Which of the crystals that contain manganese has the volume per atom we want

Out of 12 crystals that contain manganese, we look for one with a volume per atom of 15.04 Å³, within 0.50 Å³, and compute the volume per atom one candidate at a time with PBEsol in VASP. We already know the mean atomic mass of every candidate, so we list it here:

```json
[
  {"candidate": "MnAgBr2", "structure": "R3m", "mean atomic mass (u)": 80.7},
  {"candidate": "MnAgP", "structure": "P-62m", "mean atomic mass (u)": 64.6},
  {"candidate": "CaZrMn4Si4", "structure": "C2/m", "mean atomic mass (u)": 46.3},
  {"candidate": "Mn3Zn4Cr", "structure": "P4/mmm", "mean atomic mass (u)": 59.8},
  {"candidate": "Mn2FeNi4Pd", "structure": "P-4m2", "mean atomic mass (u)": 63.4},
  {"candidate": "MnCdFePb", "structure": "P4mm", "mean atomic mass (u)": 107.6},
  {"candidate": "MnCoPd", "structure": "I4mm", "mean atomic mass (u)": 73.4},
  {"candidate": "NaMnSb", "structure": "P4/nmm", "mean atomic mass (u)": 66.6},
  {"candidate": "Li2MgMn3O8", "structure": "R-3m", "mean atomic mass (u)": 23.6},
  {"candidate": "MnFeNiO4", "structure": "Imma", "mean atomic mass (u)": 33.4},
  {"candidate": "VMn3", "structure": "Cu3Au type", "mean atomic mass (u)": 53.9},
  {"candidate": "Mn5CdTe", "structure": "P4/mmm", "mean atomic mass (u)": 73.5}
]
```

For crystals that contain manganese, earlier results tell us something useful: when the mean atomic mass is higher, the volume per atom is mostly larger too. So we let the mean atomic mass steer the search.

1. We begin with MnFeNiO4 and get 9.85 Å³.
2. Since we're below the target, we try Mn3Zn4Cr, with its higher mean atomic mass of 59.8 u. It gives 12.95 Å³.
3. A straight line through the last two results puts the target at a mean atomic mass of about 77.6 u. Of the crystals left, MnAgBr2 comes nearest, at 80.7 u, and gives 24.36 Å³.
4. The linear estimate from our last two results points to a mean atomic mass of about 63.6 u. We take Mn2FeNi4Pd, nearest at 63.4 u, and get 11.64 Å³.
5. We take a linear estimate through the last two results: a mean atomic mass of about 68.0 u. The best match left is NaMnSb, at 66.6 u, which gives 22.99 Å³.
6. That is too high, so we pick a crystal with a lower mean atomic mass: MnAgP, at 64.6 u, which gives 14.99 Å³.

So this is the crystal we are looking for, and we stop after six runs.